Search for a target band gap among crystals of space group P3m1

The aim is to find, among 13 crystals of space group P3m1, one with a band gap of 0.692 eV within 0.070 eV. Candidates are calculated one after the other with LDA in CP2K 2026.2.

Earlier calculations give the formation energy for every candidate, as shown in the following table.

```
candidate,formation energy (eV/atom)
SiGePbC,0.615
Si3GeC4,-0.088
Al3Ga5As5N3,-0.349
Ga2InSbN2,-0.152
Al2Ga3InAs6,-0.348
Sc3Ga2InN6,-1.286
InAgSe2,-0.285
Zn3Se2S,-0.761
Si5C,0.284
Al6In2Te2Se3S3,-0.611
AlIn2As3,-0.284
MgCdS2,-1.054
SiGe2Sn,0.098
```

Among crystals of space group P3m1, a higher formation energy has mostly gone with a smaller band gap in earlier results, and the search uses this as a guide. A first calculation for InAgSe2 gives 0.000 eV. This lies below the target. With its lower formation energy of −0.761 eV/atom, Zn3Se2S is calculated next and gives 1.297 eV. From a straight line through the two latest results, the target corresponds to a formation energy of roughly −0.539 eV/atom. Among the remaining crystals, Al6In2Te2Se3S3 (−0.611 eV/atom) is closest. Its result is 0.703 eV. This crystal satisfies the tolerance and is the one looked for, and the search concludes after three runs.